The question is which of 14 crystals that contain thallium has a volume per atom of 26.49 Å³, within 0.80 Å³. I calculated the volume per atom with SevenNet-l3i5 in SevenNet 0.13.0, one candidate at a time.

Here are the candidates with their known mean atomic mass:

```
candidate,structure,mean atomic mass (u)
Tl3IrF6,Fm-3m,92
AlTlF4,P4/mmm,51
LiTlAg2,I4/mmm,107
TlAgTe2,I-4m2,142
AlTlSb2,P-4m2,119
CsTlI2,P-3m1,148
YTlS2,R-3m,89
AlTlCdTe4,I-4,122
Na3Ga2Tl3N6,P-6,65
Al2TlAgF8,I4/mmm,43
TlS,I4/mcm,118
TlAgSe,Pnma,130
InTlSeS,R3m,108
Cs4TlF5,C2/m,83
```

What helps here is that, in earlier results for crystals that contain thallium, a higher mean atomic mass has mostly come with a larger volume per atom. So the mean atomic mass can guide which one to check. AlTlF4 comes first, at 14.78 Å³. Since the result is below the target, I picked a crystal with a higher mean atomic mass, YTlS2 with 89 u, and got 26.68 Å³. This crystal fits 26.49 Å³, which means the search is over after two runs.